At what pressure does SrCaNbFeO6 (F-43m) have a density of 5.37 g/cm³, within 0.03 g/cm³? Calculations with PET-OMat-S in UPET answer this. Runs exist for 0, 5, 10 and 20 GPa only.

Starting at 0 GPa yields 5.02 g/cm³.

So far the result is too low, and pressure raises the density. The search therefore moves to 5 GPa, which gives 5.22 g/cm³.

Drawing a straight line through the two latest results puts the target near 8.8 GPa. At 10 GPa, the nearest setting, the result is 5.38 g/cm³.

That result meets the target of 5.37 g/cm³ within the tolerance, so no further runs are needed.

Listed in order of execution, the runs are as follows.

| pressure (GPa) | density (g/cm³) |
|---|---|
| 0 | 5.02 |
| 5 | 5.22 |
| 10 | 5.38 |